### Searching crystals of space group P3m1 for a target elastic constant C11

This exercise looks for an elastic constant C11 of 106 GPa, within 10 GPa, among 13 crystals of space group P3m1. Candidates are run one after the other with PET-OMat-S in UPET 0.3.1.

For each candidate the mean nearest-neighbour distance is already known from previous calculations, as shown below.

| candidate | mean nearest-neighbour distance (Å) |
|---|---|
| Al2B2PN3 | 1.7135 |
| NbWC | 2.1515 |
| NiRhBiAs | 2.5686 |
| AlCuRh | 2.5345 |
| HfCrC | 2.0983 |
| KNaSi7 | 2.6492 |
| Al4GaBN6 | 1.8211 |
| Zn4Te2SeS | 2.4934 |
| In3AsPN | 2.4007 |
| Hf5Ti3C4 | 2.3545 |
| In2NiAgAu | 2.7057 |
| ZrNb3Mo2C3 | 2.1781 |
| NaBiTe2 | 2.9750 |

Among crystals of space group P3m1, a larger mean nearest-neighbour distance has mostly gone with a lower elastic constant C11 in earlier results. The search uses this to choose candidates.

Starting with Hf5Ti3C4, we get 288 GPa. Since the value is above the target, the next choice is NaBiTe2, whose mean nearest-neighbour distance is larger at 2.9750 Å. The result is 26 GPa. The last two results, joined by a straight line, point to a mean nearest-neighbour distance near 2.7855 Å. Running In2NiAgAu, whose mean nearest-neighbour distance of 2.7057 Å is the nearest among those left, gives 108 GPa. This crystal meets the target of 106 GPa, and the search stops here.